Tuning the biaxial strain in the (10-10) plane to reach a chosen volume per atom for NbN (NiAs type)

The exercise asked at which biaxial strain in the (10-10) plane the volume per atom of NbN (NiAs type) reached 10.18 Å³, within 0.02 Å³. Calculations with SCAN in VASP were used to answer it. Calculations were limited to the settings -3, -2, -1 and 0 %.

The first run, at 0 %, gave 10.60 Å³.

The result so far was too high. Since stretching a crystal usually gives it more volume, the next run used -1 %, which gave 10.46 Å³.

Treating the last two results as lying on a straight line gave an estimate of about -3.0 %, so the next run was made at -3 %, yielding 10.17 Å³.

The value was within the tolerance of the target, which ended the search.